The task is to pick, from 13 crystals that contain rhodium, a crystal with a transverse speed of sound of 2.07 km/s within 0.04 km/s. We calculate the transverse speed of sound with SevenNet-0 in SevenNet 0.13.0, one candidate at a time. The following table gives the volume per atom of the candidates, as found in earlier calculations.

```
candidate              volume per atom (Å³)
LiYbRhSb (F-43m)                      18.12
Rh2SiGe (P2_1/c)                      14.77
Co3Rh (Cu3Au type)                    11.60
NaLi2Lu3Rh3Sb3 (Imm2)                 18.38
HfRhSi (P-62m)                        15.90
Fe2Rh2N (P4/mmm)                      11.96
InRh (CsCl type)                      17.04
Ni2Pt2RhRu (C2)                       13.57
ThAlRh (P-62m)                        20.78
Co2Rh3Ru7 (P-62m)                     13.63
RhW (WC type)                         15.29
FeCoPtRh (Pmmm)                       13.18
NiPtRhRu (Pmmm)                       13.68
```

The choice is guided by a trend seen in earlier results for crystals that contain rhodium: a larger volume per atom mostly comes with a lower transverse speed of sound. A first calculation for LiYbRhSb yields a transverse speed of sound of 1.80 km/s. That falls short, so a crystal with a smaller volume per atom is next. For RhW, with a volume per atom of 15.29 Å³, we find 1.80 km/s. The value lies below the target, so the next candidate should have a smaller volume per atom. We choose FeCoPtRh (13.18 Å³) and obtain 2.36 km/s. Joining the two most recent results by a straight line, the target should lie at a volume per atom of roughly 14.27 Å³. We therefore try Rh2SiGe (14.77 Å³) and obtain 1.95 km/s. The last two results, taken along a straight line, point to a volume per atom of about 14.30 Å³. Among those left, NiPtRhRu with 13.68 Å³ is nearest, and it gives 2.32 km/s. Here the search comes to an end without success. According to the guiding rule and the values computed so far, the wanted crystal should have a volume per atom from 13.68 Å³ to 14.77 Å³, but no untried candidate lies in that range. The nearest result was that of Rh2SiGe, 1.95 km/s.